This section describes a search for the biaxial strain in its plane that brings the minimum direct gap of WMo3Se7S (single layer) to 1.702 eV, within a tolerance of 0.020 eV. All runs used r2SCAN in GPAW. Runs could be performed only at -2, -1, 0, +1 and +2 %.

Starting at 0 %, we obtain 1.537 eV. Because the value is too low and one run gives no direction, we made a second run at +1 %. This yields 1.444 eV.

Fitting a straight line to the last two points gives an estimate of about −1.8 %. The next run is at the nearest available setting, −2 %, and gives 1.692 eV. That result lies within the tolerance, so the search stops after three runs.